We want to find the pressure at which GaInO3 (C2/m) has a lattice parameter a of 10.865 Å, to within 0.030 Å. The calculations use MACE-MPA-0 in MACE 0.3.16. Keep in mind that the runs are limited to 0, 4, 8 and 16 GPa.

Our first calculation is at 0 GPa, and it gives 11.368 Å. So far the result is too high. We know that pressure usually shortens the lattice parameters. That points us to 8 GPa, and this run gives 11.124 Å. Drawing a straight line through the last two results, we expect the target at about 16.5 GPa. At 16 GPa, the nearest setting we can use, the result is 10.865 Å. This lands close enough to 10.865 Å, and we stop.